Adjusting the pressure to obtain the required c-axis lattice thermal conductivity at 300 K in AlGaB2N4 (R3m)

The aim is to find the pressure at which the c-axis lattice thermal conductivity at 300 K of AlGaB2N4 (R3m) reaches 25.0 W/(m K), to within 0.3 W/(m K). This is answered with PBEsol calculations in VASP. Only the settings 0, 3, 6 and 9 GPa are available for these runs.

At 3 GPa, the starting point, the result is 21.3 W/(m K). That is too low, but which way to go is not yet known from one run. A trial at 0 GPa gives 18.6 W/(m K). The last two points, joined by a straight line, meet the target at around 7.1 GPa. Taking the nearest available setting, 6 GPa, the result is 23.5 W/(m K). On a linear estimate from the two most recent runs, the target lies near 7.8 GPa. A run at 9 GPa, the nearest available setting, gives 25.1 W/(m K). The result is within tolerance, which concludes the search.